Here, bond-order calculations in LAMMPS locate the pressure that gives ZnTe (zinc blende) a mean nearest-neighbour distance of 2.6090 Å to within 0.0030 Å. Runs are possible at 0, 1.5, 3 and 4.5 GPa only.

A first run at 4.5 GPa returns 2.5557 Å. So far the result is too low, and pressure usually brings the atoms closer together. The next run therefore uses 1.5 GPa and yields 2.5899 Å.

A linear estimate from the last two runs puts the target near -0.2 GPa. The run at 0 GPa, the closest setting available, gives 2.6105 Å. This meets the target of 2.6090 Å within the tolerance, so no further run follows.